Calculations with MACE-MPA-0 in MACE 0.3.16 serve to find the biaxial strain in the (001) plane at which the in-plane stress of AlAg2BS4 (I-4) equals −0.61 GPa within 0.10 GPa. Runs could be performed at -1.5, -0.75, +0.75 and +1.5 % and at no other settings.

A first calculation at +0.75 % gives 0.59 GPa. The result is too high, and because more stretching needs more tensile stress, the search moves to −0.75 %, where the value is −0.61 GPa. The result meets the target of −0.61 GPa within the tolerance, so the search stops here.